Search for a target estimated Vickers hardness among crystals that contain gallium

The aim is to find, among 11 crystals that contain gallium, one with an estimated Vickers hardness of 17.3 GPa within 0.2 GPa. Candidates are calculated one after the other with r2SCAN+D3(BJ) in VASP. Earlier calculations give the bulk modulus for every candidate, as shown in the following table.

| candidate | bulk modulus (GPa) |
|---|---|
| GaInSb2 (P3m1) | 48.67 |
| Ga2SbAs (P-4m2) | 64.24 |
| GaAs (zinc blende) | 75.63 |
| AlGaIn2Sb4 (Pmm2) | 51.32 |
| GaSb (wurtzite) | 56.65 |
| GaSb (zinc blende) | 54.49 |
| Al3GaSb2As2 (Amm2) | 65.92 |
| Ga3AlN4 (P-43m) | 207.86 |
| Al4Ga2Sb3P3 (Pm) | 70.29 |
| Ga3As2P (Imm2) | 81.10 |
| Ga3SbAsP (Imm2) | 71.04 |

Earlier results for crystals that contain gallium show that those with a higher bulk modulus mostly have a higher estimated Vickers hardness. This trend guides the choice of candidates.

For the first candidate, Ga3SbAsP, the estimated Vickers hardness comes out as 5.8 GPa.

Below the target, the search moves to a higher bulk modulus and takes Ga3AlN4 (207.86 GPa). This gives 17.4 GPa.

With a result inside the tolerance, this is the crystal sought, found after two runs.